For Si2GeC (R3m), the strain along [0001] under uniaxial stress is sought that yields a mean nearest-neighbour distance of 2.048 Å, with a tolerance of 0.001 Å. Answers are obtained from PBE calculations carried out with the unnamed code. The set of settings at which runs were possible comprises -3, -1.5, 0, +1.5 and +3 % and no others.

At 0 %, the first result is 2.043 Å. The current value is too low. As stretching a crystal usually moves its atoms apart, the appropriate next setting is +3 %, for which the calculation returned 2.054 Å.

The straight line through the preceding two runs meets the target at roughly +1.4 %. At the nearest available setting, +1.5 %, the result is 2.047 Å. With this result inside the tolerance, the search is complete after three runs in total.